Search over 15 crystals that contain tin. Target maximum zone-centre phonon frequency without LO shift: 888.55 cm⁻¹ within 20.00 cm⁻¹. Each candidate is a separate PET-OMAD-S calculation in UPET. Candidates and their known mean atomic mass:

<table>
<tr><th>candidate</th><th>structure</th><th>mean atomic mass (u)</th></tr>
<tr><td>Ag7Au2Sn3</td><td>Amm2</td><td>125</td></tr>
<tr><td>Ge4SnPb</td><td>P3m1</td><td>103</td></tr>
<tr><td>Ag5AuSn2</td><td>Pmm2</td><td>122</td></tr>
<tr><td>AgSnB</td><td>P6_3/mmc</td><td>79</td></tr>
<tr><td>Ag2PdSn</td><td>Pmmn</td><td>110</td></tr>
<tr><td>Na2AuSn</td><td>F-43m</td><td>90</td></tr>
<tr><td>K4AlAgSn2</td><td>C2/m</td><td>66</td></tr>
<tr><td>Sn2Pb3Te4Se</td><td>I4mm</td><td>145</td></tr>
<tr><td>Si3SnC4</td><td>P3m1</td><td>31</td></tr>
<tr><td>CdSnAsP</td><td>R3m</td><td>84</td></tr>
<tr><td>Ge2Sn3C</td><td>I-4m2</td><td>86</td></tr>
<tr><td>AlInSn4N2</td><td>P-6m2</td><td>81</td></tr>
<tr><td>MgAgPdSn</td><td>F-43m</td><td>89</td></tr>
<tr><td>ZrTiSn2S8</td><td>C2/m</td><td>53</td></tr>
<tr><td>LiMgRhSn</td><td>F-43m</td><td>63</td></tr>
</table>

Known trend for crystals that contain tin: as mean atomic mass rises, maximum zone-centre phonon frequency without LO shift mostly falls. The choice of candidates follows this. Starting candidate: Ge4SnPb, with 247.57 cm⁻¹. That is too low. Next comes a crystal with a lower mean atomic mass: Si3SnC4, at 31 u. It gives 883.01 cm⁻¹. The target was 888.55 cm⁻¹. This crystal meets it. No further candidates are needed.